**The ionisation energy of films with (100) faces compared with a target value**

Which of 12 films with (100) faces has an ionisation energy of 7.75 eV, within 0.10 eV? The ionisation energy is calculated with PBE0@PBE in GPAW, one candidate at a time. All structures were first relaxed with PBE. Only then were the listed properties calculated, with a different method.

Previous calculations provide the band gap of each candidate. They are listed in the table below.

| candidate | crystal structure | film | band gap (eV) |
|---|---|---|---|
| NbSi2BiO8(100) | I-4m2 | 10.3 Å | 4.09 |
| SiO2(100) | P4_2/mnm | 8.5 Å | 7.27 |
| AlGa4P5(100) | – | 9 Å, Ga at the surface | 2.54 |
| AlGa2P2N(100) | Imm2 | 3.6 Å | 2.68 |
| LaNbSi2O8(100) | I-4m2 | 7.0 Å | 5.14 |
| AlGa2P3(100) | Cmc2_1 | 17.5 Å | 2.96 |
| NaAuO2(100) | C2/m | 11.9 Å | 3.36 |
| AlB2N3(100) | I-4m2 | 4.1 Å | 2.15 |
| Si2CN4(100) | Aea2 | 5.5 Å | 5.68 |
| SrZnPF(100) | P4/nmm | 4.0 Å | 2.81 |
| Tl2CdSnTe4(100) | I-42m | 13.0 Å | 1.97 |
| Na3PSe4(100) | P-42_1c | 11.1 Å | 3.17 |

Earlier data on films with (100) faces show a tendency that helps here. Those with a larger band gap mostly also have a higher ionisation energy, and the next candidate is chosen accordingly.

For SiO2(100), the first candidate, the calculated ionisation energy is 10.43 eV. Because this is too high, we try NbSi2BiO8(100), which has a smaller band gap (4.09 eV), and obtain 7.80 eV. With this result the search is complete, and this is the crystal that was looked for.